This section looks for the biaxial strain in the (001) plane at which YAlO3 (Imma) has a band gap of 4.28 eV. A deviation of 0.01 eV is allowed. The calculations use PBEsol in VASP. We were limited to runs at -2, -1, 0, +1 and +2 %.

I started at −2 %. This gives 4.19 eV. The first result, taken at the outermost setting, was under the target. The search can only move one way from there, so 0 % followed, giving 4.34 eV.

Following a straight line through the last two points, the target lies near −0.8 %. The next run is therefore at −1 %. It gives 4.27 eV. This is within the tolerance. The search is complete.